At what share of S replaced by Se does the lattice parameter a of MoS2 (single layer) reach 3.1928 Å, within 0.0100 Å? This is determined by calculations with Stillinger-Weber in LAMMPS. Calculations are possible at 0, 25, 50, 75 and 100 % and at no other settings.

Starting at 25 %, the result is 3.1704 Å. The result falls short of the target. To find which way to go, a further run is made at 0 %, which gives 3.1173 Å.

The direction was wrong, and so the next run is made at 75 %. It yields 3.2678 Å. Since the results at 25 % and 75 % bracket the target, 50 % is taken next. The result is 3.2198 Å. Result: no setting found. The target (3.1928 Å) lies between the values from 25 % and 50 %, two neighbouring settings, and both miss the tolerance. The closest value is 3.1704 Å, from 25 %. A linear estimate between them gives about 36 %.